Among 14 crystals of space group Pmmm, which one has a mean nearest-neighbour distance of 2.5527 Å? The tolerance is 0.0200 Å. Candidates are calculated one after another with PET-MAD-S 1.6 in UPET.

Below, the candidates are listed with their known mean atomic mass.

| candidate | mean atomic mass (u) |
|---|---|
| TiVSi2 | 39 |
| TaNbMo2Si4 | 72 |
| Ge3SnSe4 | 82 |
| GaCdB4 | 38 |
| HfTi3 | 81 |
| Zr2TiVSi4 | 49 |
| Nb4P3C | 60 |
| ZrVSi2 | 50 |
| VMoSi2 | 51 |
| Ti2NbRu4Mo | 86 |
| Ta2AlCu | 113 |
| Hf2TaNbGe4 | 115 |
| In3AuP4 | 83 |
| HfVSi2 | 71 |

Within crystals of space group Pmmm, the mean atomic masses and mean nearest-neighbour distances from earlier results mostly rise together. A higher mean atomic mass thus points to a larger mean nearest-neighbour distance. This guides which candidate is tried next. The calculation for Ti2NbRu4Mo comes first. It yields 2.6608 Å. The target is lower than this result. A candidate with a lower mean atomic mass is therefore chosen. TaNbMo2Si4, at 72 u, gives 2.5534 Å. This crystal fulfils the target of 2.5527 Å. The search is complete.